# A search for a target volume per atom of Ti4AlSi3 (Pm) by adjusting the biaxial strain in the (010) plane

The aim is to find the biaxial strain in the (010) plane at which the volume per atom of Ti4AlSi3 (Pm) reaches 15.01 Å³, within 0.02 Å³. Calculations with MACE-MPA-0 in MACE are used to answer this. The choice is limited to -2.4, -1.6, -0.8 and 0 %, because runs were possible only at these settings.

We start at -2.4 %, which gives 14.76 Å³. Up to this point the value was too low. It is known that stretching a crystal usually gives it more volume, so the search moved to -0.8 % and obtained 15.01 Å³. This meets the target within the tolerance, which ended the search.